Which biaxial strain in the (001) plane brings the volume per atom of CoNi4Si10 (I4/mmm) to 13.25 Å³, within 0.02 Å³? Calculations with PET-OMat-S, carried out in UPET, settle this. Calculations can be run only at the settings -2, -1, 0, +1 and +2 %.

At -1 %, the calculation yields 13.07 Å³.

The value so far is too low. It is known that stretching a crystal usually gives it more volume. The next setting is therefore 0 %, on the side this points to. It gives 13.15 Å³.

A straight line through the last two runs reaches the target at about +1.2 %. The nearest available setting is +1 %, and it gives 13.25 Å³.

The tolerance is satisfied. The search therefore ends.

The table below lists all runs described above in the order in which they were made.

| strain (%) | volume per atom (Å³) |
|---|---|
| -1 | 13.07 |
| 0 | 13.15 |
| 1 | 13.25 |